Search log for BaSrHf2O6 (P4/mmm): which biaxial strain in the (001) plane gives a mean nearest-neighbour distance of 2.236 Å, with a tolerance of 0.002 Å? Each point is a PBEsol calculation in VASP 6.6.1. Available settings for the runs: -1.5, -0.75, 0, +0.75 and +1.5 %, and no others.

Starting point 0 % yields 2.223 Å. Because stretching a crystal usually moves its atoms apart, a value that is too low means stepping toward +0.75 %. Result: 2.230 Å.

Drawing a straight line through the two latest results puts the target at about +1.39 %, so +1.5 % is used as the nearest available setting. Result: 2.236 Å. That is within tolerance, so the search stops here.